**Pressure as a control on the lattice parameter a of Rh3Pb2Se2 (R-3m)**

The task: find the pressure at which Rh3Pb2Se2 (R-3m) has a lattice parameter a of 5.673 Å, within 0.006 Å. We calculate with PBEsol in Quantum ESPRESSO. We treat the settings as a discrete list: 0, 2, 4 and 8 GPa. A run at any value outside this list is not possible.

The first run, at 0 GPa, gives 5.716 Å. The value so far is too high. Since pressure usually shortens the lattice parameters, we move to 2 GPa, which gives 5.684 Å. The value approaches the target but does not reach it. At 8 GPa, further along, we get 5.599 Å. The results at 2 GPa and 8 GPa enclose the target. A run at 4 GPa, between them, gives 5.653 Å. The target, 5.673 Å, lies between the results for 2 GPa and 4 GPa, but neither is within the tolerance. The closest is 2 GPa, with 5.684 Å. A straight line between the two results reaches the target at about 2.7 GPa.